Target density of states near the Fermi level among films that contain platinum

The search covers 11 films that contain platinum. Density of states near the Fermi level is calculated successively with PBEsol in GPAW until a value within 0.05 states/eV per atom of 0.89 states/eV per atom is found.

Values of the mean nearest-neighbour distance, known from earlier calculations, are:

```
candidate	crystal structure	film	mean nearest-neighbour distance (Å)
Sc2Pt3Si2(010)	–	9 Å, Sc at the surface	2.5286
AlPt(110)	CsCl type	4.3 Å	2.6047
PtRh(11-20)	R-3m	6.8 Å	2.6159
AuPt(110)	P4/mmm	11.9 Å	2.7833
NiPtGe2(100)	Pmn2_1	3.6 Å	2.4610
CrPtSb2(10-10)	P-3m1	14.3 Å	2.7001
NiPtW(100)	Imm2	6.8 Å	2.5363
CoPt(110)	P4/mmm	5.6 Å	2.5927
PtPb(10-10)	NiAs type	3.7 Å	2.7544
Al3Pt2(10-10)	P-3m1	10.9 Å	2.4835
ZrPtSi2(010)	Pmc2_1	13.8 Å	2.5363
```

For films that contain platinum, earlier results indicate that the density of states near the Fermi level is mostly higher where the mean nearest-neighbour distance is larger. Candidates are selected accordingly.

Candidate 1: Sc2Pt3Si2(010), result 0.49 states/eV per atom. Below target. A candidate with a larger mean nearest-neighbour distance is taken: PtRh(11-20), mean nearest-neighbour distance = 2.6159 Å, giving 1.88 states/eV per atom. Too high. Next candidate with a smaller mean nearest-neighbour distance: NiPtW(100) (2.5363 Å), result 0.86 states/eV per atom. The crystal sought has been found, after three runs.